Calculations with Quantum ESPRESSO 7.5 at the PBE level are used to find the biaxial strain in the (001) plane at which GaAlN2 (Pmn2_1) has a band gap of 2.751 eV ± 0.010 eV. Calculations are available only at -0.8, 0, +0.8 and +1.6 %.

Run 1: +0.8 %, result 2.702 eV.
This is too low. A single run does not show which direction raises the value, so a second run is made at -0.8 %. It gives 2.796 eV.
A linear estimate based on the last two runs gives -0.03 %. The closest available setting is 0 %. It yields 2.753 eV.
This value meets the target within the tolerance, and the search is finished after three runs.